The aim is to find the strain along [0001] under uniaxial stress that gives Li3N (P6/mmm) a minimum direct gap of 1.231 eV, to within 0.007 eV. We run calculations with PBEsol in Quantum ESPRESSO to find it. Only the following settings are possible for the runs: -1, -0.5, 0, +0.5 and +1 %.

We start at 0 %. The result is 1.293 eV. This is above the target. We cannot yet tell which way to move. A second run at +0.5 % gives 1.260 eV. From the last two runs, a straight line puts the target near +0.94 %. We use +1 %, which is nearest. This gives 1.227 eV. This result is within the tolerance. The search took three runs in total.

Table of all runs, in the order they were carried out:

\begin{tabular}{lr}
\hline
strain (\%) & minimum direct gap (eV) \\
\hline
0 & 1.293 \\
0.5 & 1.260 \\
1 & 1.227 \\
\hline
\end{tabular}